# The cohesive energy we want: a search through crystals of two elements

The question is which of 12 crystals of two elements has a cohesive energy of 7.3 eV/atom, within 0.1 eV/atom. I calculate the cohesive energy with PBEsol in the unnamed code, one candidate at a time. We already have the volume per atom for every candidate from earlier calculations. They are:

```
candidate     structure  volume per atom (Å³)
SrF2           fluorite                  15.9
ZnS              P6_3mc                  19.2
AlCl3              C2/m                  24.2
Li2S       antifluorite                  15.1
TiO2             P2_1/c                   9.5
MoS2              P-3m1                  17.4
SiS2               Ibam                  26.1
WP2              Cmc2_1                  14.5
MoP               P-6m2                  14.1
BaF2               Pnma                  17.5
SnSe               Cmcm                  25.5
InSe              P-6m2                  29.4
```

Among crystals of two elements, a larger volume per atom mostly goes with a lower cohesive energy, according to earlier results. That guides which candidate I try. My first calculation is for WP2 and gives 6.2 eV/atom. Too low, so I move to a smaller volume per atom. TiO2 has 9.5 Å³ and comes out at 7.3 eV/atom. It falls within the tolerance, so this crystal is the one, found after two runs.